**In search of the right biaxial strain in the (001) plane: the minimum direct gap of CsRb3Se6 (Cm)**

The aim here is to find the biaxial strain in the (001) plane at which CsRb3Se6 (Cm) attains a minimum direct gap of 0.828 eV, to within 0.005 eV. The answer comes from calculations with PBEsol, run in VASP 6.6.1. Within this study, a crystal can be computed at -4.5, -3, -1.5 and 0 % only.

The search begins at 0 %, where the result is 0.889 eV. Since the first run already used an extreme setting and its result came out too high, there was no choice about the direction of the next step. That step was -1.5 %, with a result of 0.864 eV. A linear estimate from the two most recent results points to roughly -3.7 %. The closest setting that can be used is -3 %, and it yields 0.826 eV. The result falls within the tolerance, which concludes the search.